## Adjusting the pressure to reach a target volume per atom in CuAgSn (I4mm)

For CuAgSn (I4mm), a volume per atom of 16.3 Å³ is wanted, with a tolerance of 0.1 Å³. The pressure is changed from run to run, and the volume per atom is calculated each time with PBEsol in VASP 6.6.1. For this question, the settings at which runs can be carried out are 0, 4, 8 and 16 GPa, and no others.

The search is started at 0 GPa, where 17.2 Å³ is obtained. The result obtained so far is too high. This can be corrected by using the fact that pressure lowers the volume per atom. On that basis 8 GPa is chosen, giving 16.1 Å³.

Since the target falls between the values found at 0 GPa and 8 GPa, a setting between them is chosen next: 4 GPa. This gives 16.6 Å³. Settings 4 GPa and 8 GPa are neighbours, and their results enclose the target, 16.3 Å³. Neither of them is close enough, so the search ends without a match. The best result, 16.1 Å³, is given by 8 GPa. By linear interpolation, the target would be reached at about 6.4 GPa.